Finding the pressure at which BN (P-6m2) reaches a target band gap

The question is at which pressure the band gap of BN (P-6m2) reaches 4.287 eV, within 0.004 eV. This can be answered with calculations using rVV10 in VASP. Runs can be set up at 0, 2, 4 and 8 GPa, but not at any setting other than these.

I started at 0 GPa, which gives 4.299 eV. The first run used a setting at one end of the range, and its value came out too high. That leaves only the settings on one side, so the next run uses 4 GPa. It gives 4.275 eV. Fitting a straight line to the last two runs gives roughly 2.0 GPa. Taking the nearest available setting, 2 GPa, the result is 4.285 eV. This result is close enough to 4.287 eV, and the search ends after three runs.